The aim was a density of 3.514 g/cm³ for RbKAs2F12 (P-1), with a tolerance of 0.008 g/cm³, reached by varying the biaxial strain in the (001) plane. All runs were done in the unnamed code at the PBEsol level. Runs were available for -1.6, -0.8, 0, +0.8 and +1.6 %, and only for these.

The first run, at 0 %, gave 3.433 g/cm³. It is known that stretching a crystal usually lowers its density. With the value too low, -0.8 % was chosen next and gave 3.478 g/cm³.

The straight line through the last two points crossed the target at about -1.44 %. At -1.6 %, the nearest setting, the result was 3.517 g/cm³. This lay close enough to 3.514 g/cm³, and the search was ended after three runs.